This search looks for the thickness of a film with (110) faces that brings the minimum direct gap of Si2N2O (Cmc2_1) to 6.22 eV, to within 0.01 eV, using PBE0@PBE calculations in GPAW. A prior relaxation with PBEsol provided the crystal structures for these calculations. The workflow accepts 4.7, 9.4, 14.1 and 18.8 Å as settings and no others.

A first calculation at 18.8 Å gives 6.24 eV. With the first run at an end of the range and its value too high, only one direction is left to explore. The workflow continues with 14.1 Å: 6.22 eV. The target of 6.22 eV is met within the tolerance after two runs.